# Crystals that contain gallium screened for a target mean nearest-neighbour distance

From a set of 11 crystals that contain gallium, a crystal with a mean nearest-neighbour distance of 2.484 Å (tolerance 0.030 Å) is sought. The calculations are carried out with HSE06 in VASP, for one candidate at a time.

The mean atomic mass of each candidate is already known and is listed below.

| candidate | structure | mean atomic mass (u) |
|---|---|---|
| GaCuS2 | I-42d | 49.35 |
| AlGa3Ru2 | C2 | 73.05 |
| GaCuSe2 | I-42d | 72.80 |
| AlGaAg2S4 | I-42m | 55.09 |
| Al2GaN3 | Imm2 | 27.62 |
| AgGaS2 | I-42d | 60.43 |
| InGaZnO4 | R3m | 44.85 |
| Ga2SbAs | P3m1 | 84.03 |
| Ga4Te2Se3S | Cm | 80.31 |
| GaAgHg2Te4 | I-42m | 136.15 |
| Al3GaO6 | R3 | 24.67 |

Previous results for crystals that contain gallium suggest that the mean nearest-neighbour distance is mostly larger when the mean atomic mass is higher, and the candidates are chosen accordingly.

For the first candidate, AlGa3Ru2, the calculation yields 2.556 Å. That is too high, so the next candidate has a lower mean atomic mass: AgGaS2, at 60.43 u. It gives 2.359 Å. A linear estimate from the two most recent results places the target near a mean atomic mass of 68.44 u. The closest remaining candidate is GaCuSe2 (72.80 u), which yields 2.430 Å. The search ends here without a match. Judging by the results obtained so far and by the rule that guided the search, the crystal sought should have a mean atomic mass between 72.80 u and 73.05 u, yet none of the candidates not yet computed falls within that interval. The closest value found was that of GaCuSe2, at 2.430 Å.